We calculate the density of ZrGeO4 (P-4m2) with rigid-ion Morse in LAMMPS at several values of the pressure, and stop when it reaches 6.106 g/cm³ within 0.030 g/cm³. At present the workflow accepts just the settings 0, 3, 6 and 12 GPa.

We begin with a run at 0 GPa, which gives 5.793 g/cm³. The result so far is too low. Since pressure raises the density, the search moves to 3 GPa, which gives 5.946 g/cm³.

The last two runs define a straight line that meets the target at roughly 6.1 GPa. We take 6 GPa, the nearest available setting, and obtain 6.098 g/cm³. The value is close enough to 6.106 g/cm³, so no further runs follow.